### Pressure and the mean nearest-neighbour distance of NaZn2TlF6 (Pmm2)

At which pressure does the mean nearest-neighbour distance of NaZn2TlF6 (Pmm2) reach 2.1280 Å, within 0.0020 Å? PBEsol calculations in Quantum ESPRESSO 7.5 answer this. The entries for this crystal cover 0, 2.5, 5 and 7.5 GPa and no other settings.

The first run, at 0 GPa, gives 2.1446 Å.

The last result is too high. As pressure usually brings the atoms closer together, the next candidate is 2.5 GPa, whose run gives 2.1286 Å.

This is within the tolerance of the target, and the search ends after two runs.